### A screen of crystals of space group I-42m for a chosen formation energy

Among 12 crystals of space group I-42m, we look for one whose formation energy comes to -2.502 eV/atom, with a tolerance of 0.090 eV/atom. We compute the formation energy candidate by candidate, using MACE-MPA-0 in MACE.

The following table shows the mean nearest-neighbour distance of the candidates, which earlier calculations provide.

```json
[
  {"candidate": "MnAu2SnS4", "mean nearest-neighbour distance (Å)": 2.42},
  {"candidate": "BeCd3S4", "mean nearest-neighbour distance (Å)": 2.30},
  {"candidate": "TiZnCu2S4", "mean nearest-neighbour distance (Å)": 2.32},
  {"candidate": "NiSn3P4", "mean nearest-neighbour distance (Å)": 2.33},
  {"candidate": "Ta3NbGa4O16", "mean nearest-neighbour distance (Å)": 1.99},
  {"candidate": "GaAg2BiS4", "mean nearest-neighbour distance (Å)": 2.43},
  {"candidate": "HfSn3Se8", "mean nearest-neighbour distance (Å)": 2.68},
  {"candidate": "ZnAu2SnTe4", "mean nearest-neighbour distance (Å)": 2.74},
  {"candidate": "GaCd2AgSe4", "mean nearest-neighbour distance (Å)": 2.55},
  {"candidate": "ZrZnCu2Se4", "mean nearest-neighbour distance (Å)": 2.47},
  {"candidate": "Zr2HfSnO8", "mean nearest-neighbour distance (Å)": 2.06},
  {"candidate": "MnCu2SnS4", "mean nearest-neighbour distance (Å)": 2.35}
]
```

For crystals of space group I-42m, earlier results link a larger mean nearest-neighbour distance to a higher formation energy in most cases, and this guides the choice.

1. Our first calculation treats NiSn3P4 and gives a formation energy of -0.120 eV/atom.
2. This is above the target, so we pick a crystal with a smaller mean nearest-neighbour distance next: Ta3NbGa4O16, with a mean nearest-neighbour distance of 1.99 Å. It gives -2.526 eV/atom.

The search stops here, after two runs, because this crystal meets the target closely enough.